This section records a search for the share of Al replaced by In at which the lattice parameter a of Al4Sb3As (P-43m) equals 6.05 Å to within 0.02 Å. All runs used PBEsol in GPAW. The answer has to come from runs at 0, 25, 50, 75 and 100 %, as I cannot run at any other setting.

The first run, at 75 %, gives 6.30 Å. That is too high, and one run does not show which way to go, so I made a second run at 25 %. It gives 6.12 Å.

A straight line through the last two runs reaches the target at about 6 %. The nearest setting available is 0 %, which gives 6.04 Å. This is within the tolerance, so I ended the search here.

For reference, I give every run in the table below, in the order of calculation.

| share replaced (%) | a (Å) |
|---|---|
| 75 | 6.30 |
| 25 | 6.12 |
| 0 | 6.04 |